Goal: which of 8 films with (110) faces has a minimum direct gap of 1.488 eV, within 0.100 eV? Minimum direct gap calculated one candidate at a time, with vdW-DF-cx in SIESTA.

Each candidate already has a calculated mean nearest-neighbour distance. The values are below.

| candidate | crystal structure | film | mean nearest-neighbour distance (Å) |
|---|---|---|---|
| GaBi(110) | zinc blende | 4.5 Å | 2.75 |
| AgCl(110) | – | 10 Å, Ag at the surface | 2.70 |
| ZnSnP2(110) | I-42d | 4.0 Å | 2.40 |
| CaMgTe2(110) | – | 9 Å, Mg at the surface | 2.94 |
| LiAlF4(110) | P-43m | 11.7 Å | 1.74 |
| Cu2Ag3Cl5(110) | – | 10 Å, Cu at the surface | 2.52 |
| Li2O(110) | antifluorite | 13.1 Å | 2.00 |
| CaTe(110) | – | 9 Å, Ca at the surface | 3.07 |

Among films with (110) faces, earlier results link a larger mean nearest-neighbour distance to a smaller minimum direct gap in most cases. The choice follows this. Cu2Ag3Cl5(110) first. Result: 0.754 eV. This is below the target, so a crystal with a smaller mean nearest-neighbour distance is next: ZnSnP2(110), with 2.40 Å. It gives 1.428 eV. That matches the target of 1.488 eV. This is the crystal we looked for.